This work finds, by PBEsol calculations with GPAW 26.7.0, the biaxial strain in the (0001) plane for which the volume per atom of GaInSb2 (P3m1) equals 30.42 Å³ to within 0.09 Å³. The accessible settings are limited to -2, -1, 0, +1 and +2 %.

Starting from 0 %, the result is 31.37 Å³. Because stretching a crystal usually gives it more volume, a result that is too high points to −2 % as the next setting. This run gives 30.43 Å³. This lies within the tolerance of the target, so the search ends after two runs.